This search covers 12 crystals that contain molybdenum. The target is a minimum direct gap of 1.26 eV, within 0.02 eV, calculated with LDA in Quantum ESPRESSO for one candidate at a time. Before these calculations, the structures were relaxed with PBE+D3(BJ), which is not the method used here. The mean atomic mass is already known for each candidate and is listed below.

| candidate | structure | mean atomic mass (u) |
|---|---|---|
| WMoTeSe3 | P3m1 | 107.4 |
| WMoTe2Se2 | P3m1 | 115.5 |
| MoTeS | P6_3mc | 85.2 |
| Mo2SeS3 | P3m1 | 61.2 |
| MoSe2 | P6_3/mmc | 84.6 |
| W3MoS8 | P-6m2 | 75.3 |
| MoSe2 | R3m | 84.6 |
| WMo3S8 | P-6m2 | 60.7 |
| MoSeS | R3m | 69.0 |
| Mo2TeS3 | Imm2 | 69.3 |
| MoSeS | P-3m1 | 69.0 |
| Mo2TeSe2S | P3m1 | 84.9 |

Within crystals that contain molybdenum, earlier data show that crystals with a higher mean atomic mass mostly have a smaller minimum direct gap. This is used to direct the search.

The calculation for MoSe2 (R3m), the first candidate, gives a minimum direct gap of 1.54 eV. The result exceeds the target, so the search turns to a higher mean atomic mass. With WMoTeSe3, whose mean atomic mass is 107.4 u, the value is 0.96 eV. The value lies below the target. The next candidate has a lower mean atomic mass: MoTeS, at 85.2 u, which gives 1.26 eV. The crystal therefore meets the requirement, and the search stops after three runs.